Selecting from films with (110) faces by surface energy

We look for a crystal among 10 films with (110) faces with a surface energy of 1.143 J/m², to within 0.060 J/m². Each candidate is calculated separately, using PBE in VASP 6.6.1.

Earlier calculations give the mean nearest-neighbour distance of each candidate, listed in the table below.

```
candidate        crystal structure    film  mean nearest-neighbour distance (Å)
ScAg(110)                CsCl type   9.7 Å                                 2.89
TiSi2(110)                    Cmcm  10.3 Å                                 2.48
Zr2HfCN2(110)                 I4mm   4.6 Å                                 2.21
Cd3Se2S(110)                Cmc2_1  12.7 Å                                 2.58
MnNiSb(110)           half-Heusler  10.4 Å                                 2.51
Sc2Al2InN5(110)               C2/m  11.7 Å                                 2.01
CoNiSi2(110)                  Pmm2   4.4 Å                                 2.31
CoGe(110)                     C2/m   7.1 Å                                 2.36
Fe(110)                        bcc   8.0 Å                                 2.45
Ba2S3(110)                  I4_1md   4.3 Å                                 2.64
```

For films with (110) faces, earlier results suggest that the surface energy is mostly lower when the mean nearest-neighbour distance is larger. The choice of candidates follows this trend.

The first candidate is CoNiSi2(110), and its surface energy comes out as 1.264 J/m². Too high, so we choose a larger mean nearest-neighbour distance. The next candidate is CoGe(110) (2.36 Å), which gives 1.461 J/m². With CoGe(110), the value moved away from the target instead of toward it. The mean nearest-neighbour distance alone does not decide the outcome, and we continue. Since the value is too high, we pick TiSi2(110), whose mean nearest-neighbour distance is larger at 2.48 Å. The calculation gives 1.847 J/m². Here the rule of thumb fails: the result for TiSi2(110) lies further from the target. The mean nearest-neighbour distance is only part of the picture, and the search continues. Since the value is too high, we pick Cd3Se2S(110), whose mean nearest-neighbour distance is larger at 2.58 Å. The calculation gives 0.253 J/m². A straight line through the last two results puts the target at a mean nearest-neighbour distance of about 2.52 Å. Of the candidates left, MnNiSb(110) comes nearest (2.51 Å), and it gives 1.189 J/m². That settles it after five runs: this crystal is the one we were looking for.